This section records a search for the share of Se replaced by S at which the band gap of GeSe2 (Ibam) equals 0.72 eV to within 0.05 eV. All runs used PBE+D3(BJ) in CP2K 2026.2. The answer has to come from runs at 0, 25, 50, 75 and 100 %, as I cannot run at any other setting.

The first run, at 0 %, gives 0.54 eV.

At the extreme setting used first, the result was too low. I therefore turned to the remaining side and ran 25 %, which gives 0.74 eV.

The result meets the target of 0.72 eV within the tolerance, so the search ends after two runs.

An interpolation between the runs gives about 22.5 % for exactly 0.72 eV.